Single layers: screening for a given electron affinity

Which of these 9 single layers has an electron affinity of 5.371 eV, within 0.060 eV? I calculated the electron affinity with PBEsol in SIESTA, one candidate at a time. Structure relaxation was done earlier with PBE+D3(BJ), and I kept those structures here.

Earlier calculations already give the band gap for all candidates. Here they are:

| candidate | band gap (eV) |
|---|---|
| HfSn2Se6 | 0.31 |
| HfSnS4 | 0.19 |
| ZrSe2 | 0.37 |
| WMoSe4 | 1.59 |
| PtS2 | 1.79 |
| MoS2 | 1.80 |
| WMo2S6 | 1.73 |
| ZrHfS4 | 1.00 |
| NbSe2Br2 | 1.04 |

The choice follows a trend seen earlier among single layers, where a larger band gap mostly goes with a smaller electron affinity.

1. I began with MoS2 and got 4.239 eV.
2. Since the result is below the target, I picked ZrHfS4, with a smaller band gap of 1.00 eV. Its result is 5.395 eV.

That matches the target of 5.371 eV within the tolerance, so this crystal is the one, found after two runs.